Among 10 crystals of three elements, one is sought whose effective electron mass lies within 0.02 mₑ of 0.65 mₑ. Candidates are calculated one after the other, using RPBE+D3 in VASP. The table lists the band gap of each candidate, taken from earlier calculations.

```
candidate  structure  band gap (eV)
InAlSb2       Pmn2_1           0.40
Ga3AlAs4        Amm2           0.66
Al4SeS3        P-3m1           1.38
MgZn2O3        I-4m2           1.48
AlB3As4        P-43m           0.88
AlInP2        Pmn2_1           1.55
Al4SbAs3        P3m1           0.66
Al2SbAs        P-4m2           0.79
AlInAs2       Pmn2_1           0.61
SnSiO4            C2           2.59
```

Among crystals of three elements, those with a larger band gap mostly have a larger effective electron mass. The search uses this as a guide.

First candidate: Al4SeS3, with an effective electron mass of 0.56 mₑ. The value falls short. Moving to a larger band gap, the next candidate is AlInP2 (1.55 eV). It gives 0.21 mₑ. The result for AlInP2 moved away from the target, against the rule of thumb. The band gap is not all that counts. To raise the result, the search moves to a larger band gap, choosing SnSiO4 (2.59 eV). Its result is 0.65 mₑ. SnSiO4 gives 0.65 mₑ, which matches 0.65 mₑ within the tolerance. The search used three runs.